## Finding the strain along [110] under uniaxial stress that gives Ta2Al (P4_2/mnm) a chosen volume per atom

The question is which strain along [110] under uniaxial stress gives Ta2Al (P4_2/mnm) a volume per atom of 16.795 Å³, with a tolerance of 0.008 Å³. Runs with PBEsol in VASP settle it. We can run the calculation only at -1, -0.5, 0, +0.5 and +1 %.

The first run, at 0 %, gives 16.715 Å³. The value so far is too low. Since stretching a crystal usually gives it more volume, the next run moves to +0.5 %, which gives 16.754 Å³. A linear estimate from the last two runs places the target near +1.03 %. We run at +1 %, the closest available setting, and obtain 16.795 Å³. The result is close enough to the target of 16.795 Å³, so no further run is needed.